Finding the pressure that gives MgCdSn2S4 (Cmmm) the wanted change in volume per atom

We looked for the pressure at which the change in volume per atom of MgCdSn2S4 (Cmmm) comes to -5.57 %, give or take 0.40 %. All runs were done with PBE in VASP. Keep in mind that results exist only at 2, 4, 6 and 8 GPa.

Starting at 6 GPa, we get -8.08 %. Too low so far. To see which way the value moves, we add a run at 2 GPa, which gives -3.11 %.

A linear estimate from the last two runs points to about 4.0 GPa. We use 4 GPa, the closest setting available, and get -5.76 %. That counts as a match for the target, and the search ends here after three runs.